Searching among crystals that contain carbon for a wanted longitudinal speed of sound

Which of 13 crystals that contain carbon has a longitudinal speed of sound of 8.32 km/s, within 0.20 km/s? We calculate the longitudinal speed of sound with LDA in VASP, one candidate at a time.

Each candidate's mean atomic mass is known in advance and appears in the table.

```
candidate     structure  mean atomic mass (u)
Si2Pb3C           I-4m2                114.96
HfTi2CN2          P-3m1                 52.37
Al2CS              P3m1                 24.51
Hf3TaC4           Pm-3m                 95.56
Ga2CS              P3m1                 45.88
TiSiC2            P-4m2                 24.99
Zn2C       antifluorite                 47.59
Cd2C       antifluorite                 78.94
TaNb2CN2           Immm                 67.80
TiC         zinc blende                 29.94
Si7PbC8            P3m1                 31.24
NbSiC2           P6_3mc                 36.25
SiSn3C4           P-43m                 54.03
```

Among crystals that contain carbon, earlier results show that the longitudinal speed of sound is mostly lower when the mean atomic mass is higher. This guides our choice of candidate.

First up is Zn2C, for which we obtain 6.27 km/s.

Too low. The next candidate should have a lower mean atomic mass, so we take Al2CS, at 24.51 u, and get 8.25 km/s.

This is within the tolerance of the target, so this crystal is the one we were looking for.